The question is which share of Cd replaced by Zn gives CdSe (zinc blende) a volume per atom of 29.717 Å³, to within 0.300 Å³, and it is answered by PBE calculations in GPAW 26.7.0. Here the available settings are 0, 25, 50, 75 and 100 %, and results exist for no others.

We begin at 50 % and obtain 26.402 Å³. This is too low, and with a single run it is not clear which way to go, so a second run is made at 75 %. It gives 24.944 Å³. The value moved away from the target. A run on the other side, at 25 %, gives 27.937 Å³. The direction was right, but the step was too small. Going on to 0 % yields 29.561 Å³. That is close enough to the target, and the search is complete after four runs.

Each run mentioned above appears once in the table that follows, in the order it was done.

\begin{tabular}{lr}
\hline
share replaced (\%) & volume per atom (Å³) \\
\hline
50 & 26.402 \\
75 & 24.944 \\
25 & 27.937 \\
0 & 29.561 \\
\hline
\end{tabular}